We seek, among 8 crystals that contain selenium, a crystal whose band gap is 1.0 eV to within 0.1 eV. Each candidate is calculated in turn using r2SCAN+D4 in VASP. The crystal structures were relaxed beforehand with PBE+D3(BJ). Each candidate's mean atomic mass, known in advance, is given below.

| candidate | structure | mean atomic mass (u) |
|---|---|---|
| GaIn3TeSe2S | P31m | 91.47 |
| Al4TeSe2S | R3m | 53.19 |
| In4TeSeS2 | P3m1 | 91.25 |
| Bi2Se2S | P2/m | 121.59 |
| In3TeSeS | Cm | 97.18 |
| Bi3Sb3Te6SeS2 | Cm | 126.73 |
| Li2Be2SeC | P4mm | 20.48 |
| InSe | P-6m2 | 96.90 |

Earlier results for crystals that contain selenium show that those with a higher mean atomic mass mostly have a smaller band gap. This guides the choice of the next candidate.

Start with InSe. The result is 0.7 eV.

This is too low, so a crystal with a lower mean atomic mass is tried next: Al4TeSe2S, whose mean atomic mass is 53.19 u. It gives 0.9 eV.

The search therefore ends with this crystal.